Goal: the biaxial strain in the (100) plane at which the strain normal to the plane of Si5Ge3 (Amm2) reaches −0.70 %, within 0.08 %. Calculations use PBEsol in the unnamed plane-wave code. The choice is limited to -2, -1, +1 and +2 %. Runs at other settings are not possible.

At −1 %, the first calculation gives 0.53 %. Current value: too high. Since a crystal that is stretched in a plane usually gets thinner across it, the search moves toward +1 %. The run at +1 % gives −0.47 %.

The change was in the right direction. A further step to +2 % gives −0.89 %. The target −0.70 % lies between the results for +1 % and +2 %. These two are neighbours among the available settings. Both results are outside the tolerance. The closest is +2 %, at −0.89 %. Linear interpolation puts the target at about +1.5 %.